The question here is simple: which biaxial strain in the (001) plane gives NbCrF6 (I4/mmm) a density of 2.94 g/cm³, to within 0.01 g/cm³? We answer it step by step with r2SCAN calculations in VASP 6.6.1. You cannot pick any setting you like, though. A run can be carried out at 0, +1.5, +3 and +4.5 % only.

Our first calculation is at 0 %. The result is 3.15 g/cm³. With the value currently too high, we can use the fact that stretching a crystal usually lowers its density. This points us to +3 %, which gives 3.00 g/cm³. The last two runs define a straight line, which crosses the target near +4.2 %. The closest setting on offer is +4.5 %. It gives 2.94 g/cm³. That is close enough to the target of 2.94 g/cm³, and we can stop.